# The volume per atom of crystals of space group I-4m2: a search for a set value

The task is to find a crystal with a volume per atom of 27.78 Å³, within 0.60 Å³. There are 11 crystals of space group I-4m2 to choose from. We calculate them one by one with PBE in the unnamed plane-wave code. The known values of the mean atomic mass are these:

<table>
<tr><th>candidate</th><th>mean atomic mass (u)</th></tr>
<tr><td>Ag2PdS2</td><td>77.3</td></tr>
<tr><td>MgCd2S3</td><td>57.6</td></tr>
<tr><td>InAs</td><td>94.9</td></tr>
<tr><td>BAs</td><td>42.9</td></tr>
<tr><td>AlIn2As3</td><td>80.2</td></tr>
<tr><td>Cd2Hg3Se5</td><td>122.1</td></tr>
<tr><td>Be3Te2Se</td><td>60.2</td></tr>
<tr><td>ZnBe2Se3</td><td>53.4</td></tr>
<tr><td>Al2BN3</td><td>17.8</td></tr>
<tr><td>Al2B3P5</td><td>24.1</td></tr>
<tr><td>Ga3As2N</td><td>62.2</td></tr>
</table>

Earlier results hold a useful hint for crystals of space group I-4m2. Those with a higher mean atomic mass tend to have a larger volume per atom. So the mean atomic mass guides the search.

Our first choice is Ga3As2N. The calculated volume per atom is 19.11 Å³. Too low. We need a higher mean atomic mass, so we take InAs (94.9 u). It gives 29.58 Å³. The straight line through the last two results reaches the target at a mean atomic mass of about 89.3 u, and AlIn2As3 (80.2 u) is closest among those left. It gives 27.37 Å³. So this is the crystal we were looking for.